The question for this part of the work was at what biaxial strain in the (111) plane the maximum atomic spin moment of Fe (bcc) comes to 2.254 μB, within 0.008 μB. We answered it with LDA calculations in CP2K 2026.2. Only the settings 0, +1.5, +3 and +4.5 % were available for runs, and no values between them have been computed.

At 0 %, the first calculation returned 2.202 μB. Since the first result was too low and had come from a setting at the edge of the range, every remaining candidate lay on a single side of it. The search moved to +3 %, and this run gave 2.275 μB. A linear estimate from the latest two points places the target at roughly +2.1 %, and the run at the nearest setting, +1.5 %, returned 2.237 μB. With the neighbouring settings +1.5 % and +3 % bracketing the target of 2.254 μB but neither result within the tolerance, the search concluded without success. Of the two, +1.5 % came nearest, at 2.237 μB. Linear interpolation between them gives an estimate of about +2.2 %.